At which biaxial strain in the (0001) plane does the density of Ni3SnPbS2 (R-3m) reach 7.54 g/cm³, within 0.01 g/cm³? Calculations with PBE in CP2K answer this. The calculations are limited to -1.2, 0, +1.2 and +2.4 %.

The run at +1.2 % comes first and gives 7.39 g/cm³.

−1.2 % is run next, because the value is too low and stretching a crystal usually lowers its density. It gives 7.54 g/cm³. That matches 7.54 g/cm³ within tolerance, so the search stops here, after two runs.